The question is at which strain along [110] under uniaxial stress the uniaxial stress of Al (fcc) reaches 0.4 GPa, within 0.1 GPa. Calculations with PET-MAD-S 1.6 in UPET answer it. The available settings are limited to -1, -0.5, +0.5 and +1 %.

A first calculation at -1 % yields -0.8 GPa.

The last value was too low. It is known that more stretching needs more tensile stress. We therefore try +0.5 %. With this setting the result is 0.4 GPa.

This is within the tolerance of the target. The search stops here.